### Crystals of space group R3m: locating a crystal by its band gap

Question: which of 12 crystals of space group R3m has a band gap of 1.824 eV, within 0.070 eV? Band gap was calculated one candidate at a time with r2SCAN+D3(BJ) in the unnamed code.

The volume per atom of each candidate is known from earlier calculations:

```
candidate   volume per atom (Å³)
InS                        26.40
Tl4TeSeC2                  25.66
Al2TeSe                    27.99
Zn3CdSe2S2                 22.18
MgHg4Te4Se                 33.33
InBiTe3                    33.18
InBiSe3                    27.17
ScZn3InO6                  12.28
InBiS3                     24.16
InSbTeSe2                  27.89
ZnHgTeSe                   28.49
Zn3AlInO6                  11.33
```

Previous results for crystals of space group R3m say that a larger volume per atom mostly means a smaller band gap, at least within this group. The search relies on that.

I started with ZnHgTeSe. Result: 0.151 eV.

That is below target. Next is ScZn3InO6, with a smaller volume per atom of 12.28 Å³. Result: 1.863 eV.

That is close enough to 1.824 eV to be within the tolerance, so this crystal is the one sought.